The aim here is to find the biaxial strain in the (0001) plane at which TaV4WC6 (P-6) has a strain normal to the plane of 0.58 %, within 0.08 %. The calculations use r2SCAN in VASP. Runs exist for -1.6, -0.8, +0.8 and +1.6 % and for no other settings.

The first run, at -0.8 %, gives 0.35 %. The value so far is too low. Since a crystal that is stretched in a plane usually gets thinner across it, the next setting to try is -1.6 %, which gives 0.73 %. This search has no setting that works. The target of 0.58 % sits between the results for -1.6 % and -0.8 %, which are next to each other among the available settings, and neither is close enough. Of the two, -1.6 % comes nearest with 0.73 %. A linear interpolation gives about -1.28 % for the target.